Sought: one of 11 crystals that contain iron with a volume per atom of 11.73 Å³, within 0.20 Å³. Candidates are calculated one at a time with MACE-MPA-0 in MACE. For all candidates the mean atomic mass is known and listed below.

```
candidate  structure  mean atomic mass (u)
Fe2SiGe        P-6m2                  53.1
Mn5Fe3Co4       Pmmm                  56.5
MnFe3          Fm-3m                  55.6
FeNiSb         P-62m                  78.8
MnFeNiPt        Pmm2                  91.1
Cr2FeRuN      P4/mmm                  55.0
FePtSb         P-62m                 124.2
VFeNi3Pd3      P-4m2                  75.3
FeCoNi2B2       Fmm2                  42.3
GaFeO3           R32                  34.7
FePd       NiAs type                  81.1
```

Among crystals that contain iron, those with a higher mean atomic mass have mostly had a larger volume per atom in earlier results, and the search uses this.

Starting with FeNiSb gives a volume per atom of 15.25 Å³. Too high. Next is a crystal with a lower mean atomic mass: FeCoNi2B2, at 42.3 u. It gives 8.79 Å³. The last two results, joined by a straight line, suggest a mean atomic mass of about 58.9 u. The nearest candidate still available is Mn5Fe3Co4 at 56.5 u. It gives 10.97 Å³. The value lies below the target, so VFeNi3Pd3 is chosen for its higher mean atomic mass, 75.3 u. It yields 13.13 Å³. No candidate was found for the target of 11.73 Å³. The expected mean atomic mass lies between 56.5 u and 75.3 u, as set by the results and the search rule, and no untried candidate has a value there. Mn5Fe3Co4 came closest, with 10.97 Å³.